At which strain along [010] under uniaxial stress does the volume per atom of SiGe (Pnma) come to 22.322 Å³, within 0.020 Å³? Calculations with PBE in GPAW give the answer. Results can be looked up for the settings 0, +1, +2 and +3 %, but not for any intermediate setting.

The first run, at +1 %, gives 22.193 Å³. Given that the value is too low and that stretching a crystal usually gives it more volume, the appropriate next setting is +3 %. It yields 22.458 Å³. A straight line through the last two runs reaches the target at about +2.0 %. The nearest setting available is +2 %, which gives 22.335 Å³. That is close enough to the target of 22.322 Å³, and the search ends after three runs.